**Search over pressure for a set lattice parameter c in AlIn4P5 (Imm2)**

Target: a lattice parameter c of 5.8019 Å for AlIn4P5 (Imm2), within 0.0100 Å. The setting varied is pressure, and each run uses PBE in VASP. No settings other than 0, 2, 4, 6 and 8 GPa are available for calculation.

First run: 5.8599 Å at 0 GPa. Current value: too high. As pressure usually shortens the lattice parameters, the search turns to 2 GPa, which returns 5.8013 Å. This is within the tolerance, so the search ends.